## Finding the biaxial strain in the (0001) plane at which Cs2Tl2I3Cl3 (R3m) reaches a chosen minimum direct gap

The aim here is to find the biaxial strain in the (0001) plane at which the minimum direct gap of Cs2Tl2I3Cl3 (R3m) reaches 1.528 eV, within 0.010 eV. This is done with calculations using GLLB-SC in GPAW 26.7.0. A separate method, PBEsol, was used to relax the crystal structures before these calculations were made. It should be kept in mind that runs are possible only at -1, -0.5, 0, +0.5 and +1 %.

At 0 %, the first calculation gives 1.497 eV. Because the result is too low and the direction is not yet known, a second run is made at -1 %. This gives 1.365 eV. Because the last step was in the wrong direction, +0.5 %, on the opposite side, is tried next. It gives 1.564 eV. No setting gives a result within the tolerance. The settings 0 % and +0.5 % are next to each other, and the target of 1.528 eV falls between their results. Of the two, 0 % comes closest with 1.497 eV, and a linear interpolation places the target at roughly +0.23 %.

For reference, the runs described so far are summarised below in the order in which they were done.

| strain (%) | minimum direct gap (eV) |
|---|---|
| 0 | 1.497 |
| -1 | 1.365 |
| 0.5 | 1.564 |